Among 10 crystals of space group R-3m that contain manganese, a crystal with a formation energy of 0.2889 eV/atom, to within 0.0400 eV/atom, was sought. Candidates were calculated one after another with PBE, using GPAW 26.7.0.

The table below gives the volume per atom of every candidate, as known from previous calculations.

```
candidate   volume per atom (Å³)
LiMnS2                    16.260
Mn3Fe5Pt2                 12.613
NbMn                      14.915
MnFe4Ni2                  11.616
MnNi                      10.790
Mn3Ni3Ge2                 11.844
MgMnO2                    10.496
Mn2GaAg4Si                16.411
Mn2GaAg4Sn                17.642
Mn2GaAg4Pb                18.370
```

For crystals of space group R-3m that contain manganese, previous results indicated that the volume per atom and the formation energy mostly rose together, those with a larger volume per atom having a higher formation energy. This informed the selection.

1. The search began with Mn3Ni3Ge2, which gave a formation energy of −0.0938 eV/atom.
2. To raise the result, a candidate with a larger volume per atom was selected, namely NbMn (14.915 Å³). It gave 0.2813 eV/atom.

This crystal matched the target of 0.2889 eV/atom, and the search ended after two runs.